Lattice parameter c of Hf2Pd (I4/mmm) as a function of share of Hf replaced by Zr

At which share of Hf replaced by Zr does the lattice parameter c of Hf2Pd (I4/mmm) come to 10.983 Å, within 0.008 Å? I used MACE-MPA-0 calculations in MACE 0.3.16 to find out. The answer has to come from runs at 0, 5.56, 10 and 25 %, as I cannot run at any other setting.

A first calculation at 0 % gives 11.007 Å. The first run was at an extreme setting and gave a value that was too high. Only settings on one side of it remain, so I continued with 5.56 %, which gives 10.967 Å. No available setting meets the target. The results for the neighbouring settings 0 % and 5.56 % enclose 10.983 Å, yet both fall outside the tolerance. I list 5.56 % as the closest, with 10.967 Å, and linear interpolation between the two gives about 3.3 %.